Calculations with PBE in Quantum ESPRESSO 7.5 are used to determine the biaxial strain in the (001) plane at which the mean nearest-neighbour distance of Mg2GeSnN4 (Pc) comes to 1.9763 Å, within a tolerance of 0.0010 Å. A run is possible at each of -1, 0, +1 and +2 %, and these are the only settings we can use.

A first calculation at 0 % returns 1.9842 Å.
The result up to this point is too high. It is known that stretching a crystal usually moves its atoms apart, so the setting has to be shifted accordingly, and with -1 % the calculation gives 1.9767 Å.
At -1 % we obtain 1.9767 Å, close enough to 1.9763 Å, so the search is complete after two runs.